The question for Nb6PdPt (P4/mmm) is at which biaxial strain in the (110) plane its volume per atom reaches 17.21 Å³, within 0.02 Å³. I am answering it with PBE calculations in VASP 6.6.1. Runs are possible only at -1, -0.5, 0, +0.5 and +1 %, so the answer has to come from these settings.

At 0 % I get 17.30 Å³.

The value so far was too high. Since stretching a crystal usually gives it more volume, I moved to -0.5 %, on the side this points to, and obtained 17.22 Å³. Since this is within the tolerance, no further runs were needed.